At what biaxial strain in the (0001) plane is the band gap of K3Nb3B2O12 (P31m) equal to 1.92 eV, within 0.02 eV? PBEsol calculations in SIESTA 5.4.2 give the answer. Calculations can be done at 0, +0.8, +1.6 and +2.4 % and at no other setting.

First run: 0 %, result 2.25 eV. Starting at the extreme setting left a value that is too high. Every remaining setting lies on one side. The next run uses +0.8 % and gives 2.10 eV. By a straight line through the last two points, the target lies at about +1.76 %. +1.6 % is the nearest setting and gives 1.93 eV. That result is close enough to 1.92 eV. The search stops after three runs.

All runs described above are collected here in the order of execution.

```
strain (%)  band gap (eV)
0                    2.25
0.8                  2.10
1.6                  1.93
```